Target density for AlNiCu2 (P2/m) through adjustment of the biaxial strain in the (010) plane

The question here is at which biaxial strain in the (010) plane the density of AlNiCu2 (P2/m) reaches 7.64 g/cm³, within 0.01 g/cm³. We answer it with LDA calculations in CP2K. Keep in mind that calculations can be run only at 0, +1.2, +2.4 and +3.6 %, so the answer has to be one of these settings.

The first run, at 0 %, gives 7.82 g/cm³.

The result so far is too high, and stretching a crystal usually lowers its density. On that basis the search continues with +2.4 %, which returns 7.64 g/cm³. With this result inside the tolerance, the search is complete. It took two runs in total.